We search 10 films that contain aluminium for an ionisation energy of 6.961 eV, allowing 0.080 eV either way. One candidate at a time, the ionisation energy is calculated with LDA in SIESTA 5.4.2. For the geometry, we relied on structures that had already been relaxed with PBEsol.

Here are the values of band gap for the candidates, known from earlier calculations.

```json
[
  {"candidate": "AlGa2As3(010)", "crystal structure": "Imm2", "film": "18.1 Å", "band gap (eV)": 0.86},
  {"candidate": "AlBAsN(11-20)", "crystal structure": "R3m", "film": "6.5 Å", "band gap (eV)": 1.14},
  {"candidate": "TaAlO4(100)", "crystal structure": "C2/m", "film": "5.8 Å", "band gap (eV)": 4.19},
  {"candidate": "InAlN2(100)", "crystal structure": "Pna2_1", "film": "8.6 Å", "band gap (eV)": 1.11},
  {"candidate": "CaAlAs(11-20)", "crystal structure": "P3m1", "film": "5.9 Å", "band gap (eV)": 0.29},
  {"candidate": "Al2Ga2GeO8(001)", "crystal structure": "C2/m", "film": "7.6 Å", "band gap (eV)": 1.18},
  {"candidate": "Al4SiO8(001)", "crystal structure": "C2/m", "film": "22.1 Å", "band gap (eV)": 2.54},
  {"candidate": "YAlO3(11-20)", "crystal structure": "R-3c", "film": "7.9 Å", "band gap (eV)": 3.98},
  {"candidate": "AlGa4P5(11-20)", "crystal structure": "R3m", "film": "5.8 Å", "band gap (eV)": 0.32},
  {"candidate": "Al4GaSb2As3(11-20)", "crystal structure": "R3m", "film": "8.3 Å", "band gap (eV)": 0.85}
]
```

Earlier results for films that contain aluminium show that those with a larger band gap mostly have a higher ionisation energy as well. We use this to guide the choice among the candidates.

Our first calculation is for InAlN2(100), with a result of 5.570 eV. The result is below the target. We therefore move to a larger band gap and try Al4SiO8(001) (2.54 eV), which gives 6.938 eV. This is the crystal we were looking for.